Finding a crystal with a given maximum zone-centre phonon frequency without LO shift among crystals that contain arsenic

We have 16 crystals that contain arsenic. We want one with a maximum zone-centre phonon frequency without LO shift of 110.20 cm⁻¹, give or take 10.00 cm⁻¹. Each candidate is calculated separately with GFN1-xTB in tblite 0.8.0.

The table below lists the mean nearest-neighbour distance for each candidate. These values come from earlier calculations.

<table>
<tr><th>candidate</th><th>mean nearest-neighbour distance (Å)</th></tr>
<tr><td>Al7SbAs2P4 (Cm)</td><td>2.3878</td></tr>
<tr><td>In4SbAsP2 (Amm2)</td><td>2.6164</td></tr>
<tr><td>Al7Sb2As2P3 (R3m)</td><td>2.4020</td></tr>
<tr><td>AlGa5As4P2 (R3)</td><td>2.4353</td></tr>
<tr><td>Ga5As4P (I-4m2)</td><td>2.4819</td></tr>
<tr><td>B3AsPN (Cm)</td><td>1.7665</td></tr>
<tr><td>Al5Ga2Sb2As5 (R3m)</td><td>2.4624</td></tr>
<tr><td>Ga3AlAs4 (Amm2)</td><td>2.4580</td></tr>
<tr><td>Al2In5As3P4 (R3m)</td><td>2.5110</td></tr>
<tr><td>AlGa2AsP2 (I-4m2)</td><td>2.4277</td></tr>
<tr><td>AlGaAsP3 (P3m1)</td><td>2.3996</td></tr>
<tr><td>Al2GaAs3 (P3m1)</td><td>2.4291</td></tr>
<tr><td>GaAs (zinc blende)</td><td>2.5007</td></tr>
<tr><td>Al5As3P2 (Cm)</td><td>2.3898</td></tr>
<tr><td>GaAs (rock salt)</td><td>2.6977</td></tr>
<tr><td>In6AsP5 (P-4m2)</td><td>2.5880</td></tr>
</table>

We can lean on earlier results for crystals that contain arsenic. In those, the maximum zone-centre phonon frequency without LO shift is mostly lower where the mean nearest-neighbour distance is larger. So we pick candidates with that in mind. The search begins with Al5As3P2. Its maximum zone-centre phonon frequency without LO shift is 406.98 cm⁻¹. That is too high. So we want a crystal whose mean nearest-neighbour distance is larger. We take GaAs (rock salt), with a mean nearest-neighbour distance of 2.6977 Å. It gives 105.06 cm⁻¹. This is close enough to 110.20 cm⁻¹. So this crystal is the one we wanted.